### Search of films with (0001) faces for a specified value of minimum direct gap

The aim is to identify which of 11 films with (0001) faces has a minimum direct gap of 3.50 eV, within 0.10 eV. The minimum direct gap is calculated for one candidate at a time, using PBE in GPAW. The mean nearest-neighbour distance of each candidate is known from earlier calculations and is listed below.

```
candidate	crystal structure	film	mean nearest-neighbour distance (Å)
AlP(0001)	R-3m	6.6 Å	2.256
Ti3Se4(0001)	P6_3/m	5.3 Å	2.498
Y2O3(0001)	R-3c	10.1 Å	2.170
In2Rh4S9(0001)	–	8 Å, In at the surface	2.359
TlMo3Te3(0001)	P6_3/m	9.2 Å	2.789
Li3Bi(0001)	P6_3/mmc	17.0 Å	2.748
Te(0001)	P3_121	6.0 Å	3.090
Rh4Ir2S9(0001)	–	8 Å, Ir at the surface	2.280
Cu6Ag2SeO3(0001)	–	12 Å, Se at the surface	1.981
GeO2(0001)	P3_121	11.6 Å	1.771
LuF3(0001)	P-3c1	3.4 Å	2.260
```

Earlier results for films with (0001) faces show that those with a larger mean nearest-neighbour distance mostly have a smaller minimum direct gap. This relation is used to guide the choice of candidates.

The search begins with Y2O3(0001). Its minimum direct gap is calculated to be 2.42 eV. The value lies below the target. The search therefore moves to Cu6Ag2SeO3(0001), whose mean nearest-neighbour distance of 1.981 Å is smaller, and obtains 0.96 eV. Contrary to expectation, the result for Cu6Ag2SeO3(0001) is further from the target. The mean nearest-neighbour distance alone does not account for the behaviour, and the search continues. As the result is too low, a candidate with a smaller mean nearest-neighbour distance is taken next. For GeO2(0001) (1.771 Å), the calculation gives 3.57 eV. With 3.57 eV, GeO2(0001) satisfies the target, and no further candidates need to be calculated.